The target was a lattice parameter a of 7.7073 Å, within 0.1000 Å, and the candidates were 9 crystals with the antifluorite structure. I calculated them one at a time with SevenNet-l3i5 in SevenNet 0.13.0.

The table below gives the known mean atomic mass of each candidate.

| candidate | mean atomic mass (u) |
|---|---|
| Mg2Si | 25.6 |
| Rh2P | 78.9 |
| Ag2Se | 98.2 |
| Ba2Si | 100.9 |
| Ca2Si | 36.1 |
| Cu2S | 53.1 |
| Be2Si | 15.4 |
| Sr2Si | 67.8 |
| Rb2Se | 83.3 |

I relied on a trend seen in earlier results for crystals with the antifluorite structure: a higher mean atomic mass mostly came with a larger lattice parameter a. The first candidate was Mg2Si, and its lattice parameter a came out as 6.3606 Å. Since the value was too low, I went for Sr2Si, with a higher mean atomic mass of 67.8 u. It came out at 7.6900 Å. With this crystal inside the tolerance, the search was complete after two runs.